# AlIn2N3 (Cmc2_1): finding the biaxial strain in the (100) plane that gives a chosen volume per atom

For AlIn2N3 (Cmc2_1), the volume per atom depends on the biaxial strain in the (100) plane. Runs with PBE in VASP are used to find where it equals 13.89 Å³, within 0.03 Å³. Calculations can be run only at the settings -2.4, -1.6, -0.8 and 0 %.

Starting at 0 %, we obtain 13.97 Å³.

At this stage the value is too high. Because stretching a crystal usually gives it more volume, the search moves to -1.6 %. The result is 13.70 Å³.

A linear estimate from the last two runs puts the target near -0.47 %. We run at -0.8 %, the closest available setting, and obtain 13.84 Å³.

The search therefore finds no suitable setting. The target of 13.89 Å³ lies between the results of the adjacent settings -0.8 % and 0 %. Both lie outside the tolerance. The closer one is -0.8 %, which yields 13.84 Å³. Interpolating linearly between the two gives about -0.49 %.